Formation energy among crystals of space group Cm

Problem: which of 11 crystals of space group Cm has a formation energy of -1.077 eV/atom, to within 0.040 eV/atom? We calculate the formation energy with PBEsol in VASP 6.6.1, one candidate at a time.

Below is the mean atomic mass of each candidate, known before the search starts.

\begin{tabular}{lr}
\hline
candidate & mean atomic mass (u) \\
\hline
ZrCr4Mo3N8 & 43.69 \\
Zn2CdTe2O & 85.73 \\
Hf2TiVSi8 & 56.71 \\
KLiMoO4 & 29.43 \\
Al3In2BN6 & 33.79 \\
Al3SbAsP & 51.43 \\
Al5Ga2InN8 & 31.33 \\
Ge2Bi2Te3S2 & 112.24 \\
Ga2In3N5 & 55.39 \\
Zr2NbSiN2 & 55.24 \\
Sr5V5Si6 & 53.83 \\
\hline
\end{tabular}

Among crystals of space group Cm, a higher mean atomic mass has so far mostly gone with a higher formation energy. This guides the choice of the next candidate. Our first candidate, Ga2In3N5, gives -0.224 eV/atom. The value exceeds the target, so KLiMoO4, with a lower mean atomic mass of 29.43 u, comes next and gives -2.097 eV/atom. Fitting a straight line to the last two results points to a mean atomic mass of about 43.57 u. The nearest candidate left is ZrCr4Mo3N8 with 43.69 u, and we find -0.738 eV/atom. A straight line through the last two results puts the target at a mean atomic mass of about 40.13 u. Of the crystals left, Al3In2BN6 comes nearest (33.79 u), and it gives -0.770 eV/atom. That is too high, so the next candidate has a lower mean atomic mass: Al5Ga2InN8, with 31.33 u. It gives -1.076 eV/atom. The search ends here, since this is the crystal we wanted.